# The biaxial strain in the (001) plane at which SrF2 (fluorite) reaches a given maximum zone-centre phonon frequency without LO shift

To find the biaxial strain in the (001) plane at which SrF2 (fluorite) has a maximum zone-centre phonon frequency without LO shift of 298 cm⁻¹ (within 1 cm⁻¹), calculations were run with PBEsol using Quantum ESPRESSO 7.5. The settings covered by the runs are -2.25, -1.5, -0.75 and 0 %. No other settings can be checked with this data.

At −0.75 %, the first calculation gives 291 cm⁻¹.

Since the value is too low and the direction is not yet known, a second run is made at −2.25 %. The result is 305 cm⁻¹.

A linear estimate from the last two runs gives about −1.50 %. The next run is therefore at −1.5 %, the nearest available setting, and the result is 298 cm⁻¹.

That lies close enough to the target of 298 cm⁻¹, so no further runs are needed.